Among 10 crystals of space group P2/m, one with a density of states near the Fermi level of 0.6 states/eV per atom, within 0.1 states/eV per atom, was sought. Candidates were calculated one after another with PBE in CP2K. Each candidate's mean atomic mass was available in advance and is tabulated here.

| candidate | mean atomic mass (u) |
|---|---|
| WMo3 | 117.9 |
| HfTi2NbN4 | 52.9 |
| Co5Ru | 66.0 |
| TiW3 | 149.8 |
| Ta3WN4 | 97.8 |
| MnCrB8 | 19.3 |
| CrMoC2S2 | 39.3 |
| Hf4Si3Ge | 108.9 |
| MnWB8 | 32.5 |
| MnMoB8 | 23.7 |

The choice of candidates followed a trend seen in earlier results for crystals of space group P2/m: where the mean atomic mass was higher, the density of states near the Fermi level was mostly higher as well. The first calculation, for Ta3WN4, returned 0.3 states/eV per atom. Too low. A higher mean atomic mass was sought, and WMo3, at 117.9 u, gave 0.6 states/eV per atom. This was the crystal sought, and the search for 0.6 states/eV per atom ended after two runs.